**Searching crystals of two elements for a given maximum atomic spin moment**

Our goal is to find, among 14 crystals of two elements, a crystal with a maximum atomic spin moment of 1.388 μB, to within 0.080 μB. The maximum atomic spin moment is calculated with AM05 in VASP 6.6.1, one candidate at a time. The crystal structures were relaxed beforehand with PBEsol, and these calculations start from those structures. Here is the density of states near the Fermi level for each candidate, known from earlier calculations:

| candidate | DOS within 0.2 eV of the Fermi level (states/eV per atom) |
|---|---|
| Mn3Al (Pm-3n) | 1.431 |
| Ni7Cu (Fm-3m) | 1.429 |
| VO2 (rutile) | 0.525 |
| Mn3Ga (Cu3Au type) | 1.400 |
| FeNi (P4/mmm) | 0.633 |
| MnFe3 (P4/mmm) | 1.069 |
| Mn3Ge (P6_3/mmc) | 1.315 |
| MnFe3 (Cmmm) | 1.069 |
| Co7Cu (C2/m) | 1.113 |
| Mn2P (P-62m) | 0.899 |
| Cr2Te3 (R-3) | 0.351 |
| Mn3Ge (Cu3Au type) | 1.139 |
| Fe2Pb (P6_3/mmc) | 0.998 |
| CoPd (CsCl type) | 1.671 |

Earlier results give a useful rule for crystals of two elements: where the density of states near the Fermi level is higher, the maximum atomic spin moment is mostly smaller. We let this guide the choice.

First up is Ni7Cu, with a maximum atomic spin moment of 0.592 μB. This is below the target. The next crystal is MnFe3 (Cmmm), whose density of states near the Fermi level of 1.069 states/eV per atom is lower. It gives 2.209 μB. Linearly, the last two results point to a density of states near the Fermi level near 1.252 states/eV per atom. The closest candidate still open is Mn3Ge (P6_3/mmc) at 1.315 states/eV per atom, which gives 1.431 μB. That settles it: this is the crystal we were looking for, found after three runs.